Screening ionisation energies of films with (11-20) faces

This entry looks for an ionisation energy of 7.87 eV, to within 0.10 eV, among 13 films with (11-20) faces, calculating one candidate at a time with PBEsol in GPAW. Previous calculations give these band gaps for the candidates.

\begin{tabular}{lrrr}
\hline
candidate & crystal structure & film & band gap (eV) \\
\hline
Pb2SeS(11-20) & P3m1 & 10.4 Å & 0.353 \\
SnPbSeS(11-20) & P3m1 & 6.2 Å & 0.705 \\
MgZnS2(11-20) & R3m & 3.9 Å & 3.147 \\
LaLuCO(11-20) & R3m & 7.1 Å & 0.699 \\
LiScS2(11-20) & P-6m2 & 8.7 Å & 1.509 \\
Cd2PI(11-20) & R3m & 4.3 Å & 2.238 \\
Ca4Sb2Se(11-20) & P-6m2 & 12.4 Å & 0.881 \\
AsP(11-20) & R3m & 5.4 Å & 0.253 \\
TaSi2C3(11-20) & P3m1 & 6.3 Å & 0.215 \\
GaAlAs2(11-20) & R3m & 12.0 Å & 0.872 \\
Cd2AsCl(11-20) & P3m1 & 8.8 Å & 0.681 \\
InCuO2(11-20) & P6\_3/mmc & 5.0 Å & 0.308 \\
CsRbTiF6(11-20) & P3m1 & 9.1 Å & 4.459 \\
\hline
\end{tabular}

For films with (11-20) faces, past results show a larger band gap usually together with a higher ionisation energy. Candidates are picked accordingly.

The search starts with LiScS2(11-20), whose ionisation energy comes out at 5.13 eV. With the value too low, CsRbTiF6(11-20) comes next for its larger band gap of 4.459 eV, and it gives 7.90 eV. Found it. This crystal meets the tolerance after two runs.